A worked example: thickness of a film with (010) faces and the mean nearest-neighbour distance of ZrO2 (P2_1/c)

Here we search for one setting. What thickness of a film with (010) faces brings the mean nearest-neighbour distance of ZrO2 (P2_1/c) to 1.98 Å? We accept any result within 0.01 Å. The runs use the unnamed code with r2SCAN. The available settings are 5.2, 7.9, 10.5 and 13.1 Å. No values in between can be computed here.

First try: 10.5 Å. This gives 2.04 Å. The result lies above the target. One run gives no direction, so we test 7.9 Å. That gives 2.02 Å. The value improved but has not reached the target. We push on to 5.2 Å. This gives 1.98 Å. That is within the tolerance, so the search ends.

For reference, the next table repeats each run from the text above, in the sequence in which the runs were carried out.

```
thickness (Å),mean nearest-neighbour distance (Å)
10.5,2.04
7.9,2.02
5.2,1.98
```